Which of 12 crystals of space group Pm-3m has a mean nearest-neighbour distance of 2.6692 Å, within 0.0300 Å? The mean nearest-neighbour distance is calculated with PET-MAD-S 1.6 in UPET 0.3.1, one candidate at a time.

The following table lists the mean atomic mass of each candidate, which is already available.

| candidate | mean atomic mass (u) |
|---|---|
| Ag4Br3Cl | 88.3 |
| Sc3ZrN4 | 35.3 |
| ZrHf3N4 | 85.3 |
| Ta3MoC4 | 85.9 |
| AlCo3C | 43.2 |
| ZrTa3C4 | 85.3 |
| Sr3SbN | 79.7 |
| Sn | 118.7 |
| Ge4SeS3 | 58.2 |
| Pb4SeS3 | 125.5 |
| Sc3PbC | 70.8 |
| Sn4SeS3 | 81.2 |

For crystals of space group Pm-3m, earlier results indicate that the mean nearest-neighbour distance is mostly larger where the mean atomic mass is higher. The choice of candidates follows this.

The search begins with Sn4SeS3. Its mean nearest-neighbour distance is 2.9408 Å. Above the target, the search moves to a lower mean atomic mass and takes Ge4SeS3 (58.2 u). This gives 2.7395 Å. Joining the last two results by a straight line gives about 50.2 u as the mean atomic mass for the target. AlCo3C, with 43.2 u, is nearest among those left and gives 1.9967 Å. The search produced no match. Its rule and the results obtained narrow the required mean atomic mass to between 43.2 u and 58.2 u, and no candidate still untested lies in that range. Of the crystals computed, Ge4SeS3 gave the closest value, 2.7395 Å.